Which biaxial strain in the (0001) plane gives ZrHfN2 (P-6m2) the required volume per atom

The task is to find the biaxial strain in the (0001) plane at which the volume per atom of ZrHfN2 (P-6m2) reaches 11.30 Å³, within 0.03 Å³. PBEsol calculations in SIESTA provide the answer. We can run calculations only at -3, -2, -1 and 0 %.

The search begins at 0 %, which gives 11.67 Å³. The current result is too high, and stretching a crystal usually gives it more volume. The search therefore tries -2 % next and obtains 11.31 Å³. This is close enough to 11.30 Å³ to meet the tolerance, so no further runs follow.